The question here is at which biaxial strain in the (100) plane the in-plane stress of Al2Ga6P7N (Pm) reaches 2.9 GPa, within 0.3 GPa. I answered it with PBE calculations in Quantum ESPRESSO. Only a fixed set of settings could be run, namely -1.6, -0.8, +0.8 and +1.6 %.

The first run, at +0.8 %, gave 1.4 GPa.

The last result was too low, and because more stretching needs more tensile stress, the following run used +1.6 %. It returned 2.7 GPa. The result meets the target of 2.9 GPa within the tolerance, which ended the search after two runs.